The task is to determine the pressure that brings the volume per atom of AlRh (CsCl type) to 13.026 Å³ within 0.020 Å³. All runs use PBEsol in the unnamed code. Runs are available only at the following settings: 0, 1.5, 3, 4.5 and 6 GPa.

A first calculation at 0 GPa returns 13.121 Å³. The current value is too high. Since pressure lowers the volume per atom, the next run uses 3 GPa. It gives 12.944 Å³. From a straight line through the two latest results, the target falls at roughly 1.6 GPa. The closest available setting is 1.5 GPa. It yields 13.032 Å³. This is within tolerance of the target, and the search ends.